**Search among crystals that contain bismuth for a target net spin moment per atom**

Calculations with PW91 in FLEUR are run on 8 crystals that contain bismuth, one after the other, until one has a net spin moment per atom of 2.7 μB within 0.1 μB. Structures were taken from an earlier relaxation with PBEsol. Earlier calculations provide the density of states near the Fermi level for all candidates. They are listed here.

```json
[
  {"candidate": "BiFeO3 (cubic perovskite)", "DOS within 0.2 eV of the Fermi level (states/eV per atom)": 0.5},
  {"candidate": "BiFeO3 (R3m)", "DOS within 0.2 eV of the Fermi level (states/eV per atom)": 0.6},
  {"candidate": "SrFePbBi (I4/mmm)", "DOS within 0.2 eV of the Fermi level (states/eV per atom)": 1.0},
  {"candidate": "Zr2FeBiTe2 (P-4m2)", "DOS within 0.2 eV of the Fermi level (states/eV per atom)": 0.8},
  {"candidate": "SmBi (rock salt)", "DOS within 0.2 eV of the Fermi level (states/eV per atom)": 5.9},
  {"candidate": "TiFe2BiO6 (R3)", "DOS within 0.2 eV of the Fermi level (states/eV per atom)": 0.7},
  {"candidate": "MgMnBi (half-Heusler)", "DOS within 0.2 eV of the Fermi level (states/eV per atom)": 0.9},
  {"candidate": "SrMnPbBi (I4/mmm)", "DOS within 0.2 eV of the Fermi level (states/eV per atom)": 0.9}
]
```

The choice is guided by earlier results for crystals that contain bismuth. In these, the net spin moment per atom is mostly larger where the density of states near the Fermi level is higher.

1. The search begins with SrMnPbBi. The calculated net spin moment per atom is 1.0 μB.
2. Too low. Next is SmBi, whose density of states near the Fermi level is higher at 5.9 states/eV per atom. The result is 2.7 μB.

This crystal matches the target. No further candidates are needed.